# Looking through films with (10-11) faces for the target surface energy

We go through 14 films with (10-11) faces one at a time, computing the surface energy with EAM in LAMMPS, until one lands within 0.060 J/m² of 1.790 J/m². For each candidate, the mean nearest-neighbour distance is already known from earlier calculations. The table collects these values.

| candidate | crystal structure | film | mean nearest-neighbour distance (Å) |
|---|---|---|---|
| Ni(10-11) | hcp | 3.7 Å | 2.44 |
| Ag6Au7(10-11) | R-3m | 13.9 Å | 2.73 |
| Pd4Mo(10-11) | R-3m | 9.5 Å | 2.67 |
| Al(10-11) | P6_3/mmc | 7.8 Å | 2.79 |
| Cu3Pd2(10-11) | R-3m | 4.7 Å | 2.47 |
| Zr(10-11) | hcp | 12.1 Å | 3.16 |
| Re(10-11) | hcp | 10.5 Å | 2.71 |
| Al4Ni(10-11) | R-3m | 9.8 Å | 2.64 |
| Cu4Au(10-11) | R-3m | 9.2 Å | 2.52 |
| Ru(10-11) | hcp | 4.1 Å | 2.63 |
| Al4Ag(10-11) | R-3m | 10.0 Å | 2.78 |
| AlCu(10-11) | R-3m | 9.6 Å | 2.44 |
| NiCu4(10-11) | R-3m | 6.5 Å | 2.47 |
| AlCu4(10-11) | R-3m | 6.8 Å | 2.50 |

Among films with (10-11) faces, a larger mean nearest-neighbour distance mostly goes with a lower surface energy, according to earlier results. The search uses this to pick candidates.

1. The calculation for Zr(10-11), our first pick, gives 1.342 J/m².
2. We need a higher value and turn to Al(10-11), with a smaller mean nearest-neighbour distance of 2.79 Å. It returns 0.987 J/m².
3. The result for Al(10-11) moves away from the target, against the rule of thumb. So the mean nearest-neighbour distance is not all that counts, and we continue. Since the value is too low, we try Cu4Au(10-11), which has a smaller mean nearest-neighbour distance (2.52 Å). Result: 1.421 J/m².
4. Too low. We pick Ni(10-11) with a smaller mean nearest-neighbour distance of 2.44 Å and obtain 1.802 J/m².

The result meets the target of 1.790 J/m², so this crystal is the answer.